# A search among crystals that contain silicon for a chosen band gap

Goal: a band gap of 2.37 eV, to within 0.10 eV. The candidates are 9 crystals that contain silicon. PBE+D3 calculations in VASP are run for one at a time. Structure relaxation was done separately, with PBEsol.

Known beforehand is the mean atomic mass of each candidate:

```
candidate  structure  mean atomic mass (u)
SiC         wurtzite                    20
Si8GeC7           Pm                    24
Ge2SiN4       P2_1/m                    33
Si2Ge3C3          Pm                    39
Si2CN4          Aea2                    18
Li2CdSiO4       C2/m                    27
Si2Ge3C         P3m1                    48
Si2GeN4       P2_1/m                    26
Cu2SiO4     I4_1/amd                    31
```

A rule from earlier results applies to crystals that contain silicon. Those with a higher mean atomic mass mostly have a smaller band gap. So the mean atomic mass guides the choice.

The search begins with Si8GeC7. It gives 0.00 eV. The value is below the target. Next is Si2CN4, with a lower mean atomic mass of 18 u. It gives 4.37 eV. By a straight line through the last two points, the target needs a mean atomic mass near 21 u. SiC is closest, at 20 u, and gives 2.28 eV. With 2.28 eV, SiC meets the target. In total, three runs were made.